Which of 12 crystals of space group C2/m has a mean nearest-neighbour distance of 2.203 Å, within 0.040 Å? We calculated the mean nearest-neighbour distance with PBE+D3(BJ) in SIESTA 5.4.2, one candidate at a time.

The table lists the mean atomic mass of each candidate, which was already known.

```
candidate    mean atomic mass (u)
RbK5Cl6                      41.1
Sb2S3                        67.9
GaAuCl4                      68.1
MgHgS10                      45.5
Ba2LaSbO6                    63.1
GaCuCl4                      45.8
HgH4C4N2Cl2                  27.0
GaAgCl4                      53.2
K4AgAuP2                     65.4
LiGaCl4                      36.4
LuAl2GaO6                    39.5
In2Si2O7                     36.2
```

For crystals of space group C2/m, earlier results show that the mean nearest-neighbour distance is mostly larger where the mean atomic mass is higher. The search made use of this.

We began with In2Si2O7, which gives 1.738 Å. The result falls short of the target. GaAgCl4, with its higher mean atomic mass of 53.2 u, gives 2.455 Å. A straight line through the last two results puts the target at a mean atomic mass of about 47.2 u. Of the remaining candidates, GaCuCl4 comes nearest (45.8 u). It gives 2.419 Å. The result exceeds the target. LuAl2GaO6, with its lower mean atomic mass of 39.5 u, gives 1.861 Å. The linear estimate for the mean atomic mass is 43.4 u. Among those left, MgHgS10 is closest, at 45.5 u. Its value is 2.192 Å. MgHgS10 meets the target with 2.192 Å, after five runs.